### Finding the biaxial strain in the (0001) plane that gives GdZnTl (P6_3/mmc) a chosen volume per atom

This section searches for the biaxial strain in the (0001) plane that gives GdZnTl (P6_3/mmc) a volume per atom of 22.72 Å³, within 0.03 Å³, using PBEsol in the unnamed code. Only the settings -0.8, 0, +0.8 and +1.6 % can be used for runs.

The first run, at 0 %, gives 22.55 Å³. The next run uses +1.6 %. It was chosen because the value so far is too low and because stretching a crystal usually gives it more volume. The result is 22.91 Å³. A linear estimate based on the last two runs points to about +0.76 %. At +0.8 %, the closest setting available, we obtain 22.73 Å³. With that, the target is reached within the tolerance and the workflow stops.